We determine the biaxial strain in the (001) plane for which the density of Li2W2O7 (P-1) equals 6.000 g/cm³ within 0.010 g/cm³, and we do so by running optB88-vdW calculations in CP2K. We can only run the calculations at -2, -1, 0, +1 and +2 %.

We start at -2 % and obtain 6.087 g/cm³.

The current value is too high, and stretching a crystal usually lowers its density. The next setting is therefore 0 %. It returns 6.000 g/cm³.

The search stops here, with two runs in total, because this value matches 6.000 g/cm³ closely enough.